A target ionisation energy among films with (001) faces

The question was which of 15 films with (001) faces reaches an ionisation energy of 6.00 eV within 0.10 eV, and we answered it by calculating one candidate at a time with PBE in GPAW.

The mean nearest-neighbour distance of every candidate is available from earlier calculations and is collected here.

| candidate | crystal structure | film | mean nearest-neighbour distance (Å) |
|---|---|---|---|
| AgCl(001) | rock salt | 16.8 Å | 2.7877 |
| NaCl(001) | rock salt | 8.4 Å | 2.8138 |
| Ge2Sn3O10(001) | – | 8 Å, Ge at the surface | 1.9149 |
| CsI(001) | – | 8 Å, Cs at the surface | 3.8227 |
| HfGeO4(001) | I4_1/a | 7.9 Å | 1.8583 |
| YNbO4(001) | P2/c | 5.3 Å | 1.9239 |
| CaSe(001) | rock salt | 14.9 Å | 2.9499 |
| GeO2(001) | rutile | 10.2 Å | 1.8673 |
| TiO2(001) | I4_1/amd | 12.1 Å | 1.9485 |
| Bi2Se3(001) | Pnma | 11.4 Å | 2.7350 |
| MgGeO3(001) | C2/m | 17.8 Å | 1.8820 |
| KF(001) | rock salt | 10.8 Å | 2.6838 |
| BaSe(001) | rock salt | 16.7 Å | 3.2894 |
| AlGaS3(001) | C2/m | 6.9 Å | 2.2711 |
| HfSnO4(001) | P2/c | 5.3 Å | 2.0603 |

Since films with (001) faces with a larger mean nearest-neighbour distance have mostly shown a lower ionisation energy in earlier results, the candidates are chosen with this in mind.

A first calculation for Bi2Se3(001) yields an ionisation energy of 5.52 eV. This is too low, so we turned to a crystal with a smaller mean nearest-neighbour distance: KF(001), whose mean nearest-neighbour distance is 2.6838 Å, gives 5.98 eV. The target, 6.00 eV, is thus matched within the tolerance, and the search ends with this crystal after two runs.